The aim is to identify which of 11 crystals that contain nitrogen has a band gap of 1.05 eV within 0.04 eV. Candidates are calculated one after another with RPBE in SIESTA 5.4.2. Relaxed structures from r2SCAN served as input for the calculations reported here.

The following table gives the known mean atomic mass of every candidate.

| candidate | mean atomic mass (u) |
|---|---|
| Sc4AlN5 (Immm) | 27.7 |
| Al2B4PN5 (C222) | 16.5 |
| Ga2InN3 (C222_1) | 49.4 |
| Zr3MoN4 (P-6m2) | 53.2 |
| Sc2AlIn3N6 (Pmmm) | 45.4 |
| LaGeNO2 (Pmma) | 51.5 |
| Sc2InN3 (P-3m1) | 41.1 |
| TaNbN2 (C2/m) | 75.5 |
| Sn3N4 (P31c) | 58.9 |
| TaMo3N4 (P-6m2) | 65.6 |
| Al2B4P3N3 (C2) | 19.3 |

Among crystals that contain nitrogen, earlier results show that the band gap is mostly smaller where the mean atomic mass is higher. The candidates are chosen with this in mind.

A first calculation is made for TaMo3N4, yielding 0.00 eV. This result is below the target, so a crystal with a lower mean atomic mass is taken next: Sc2AlIn3N6, whose mean atomic mass is 45.4 u. It gives 0.92 eV. Drawing a straight line through the last two points, the target should sit near a mean atomic mass of 42.5 u. Sc2InN3 is nearest among those left, with 41.1 u, and comes out at 1.05 eV. The target is thereby met within the tolerance, and this crystal is taken as the one looked for.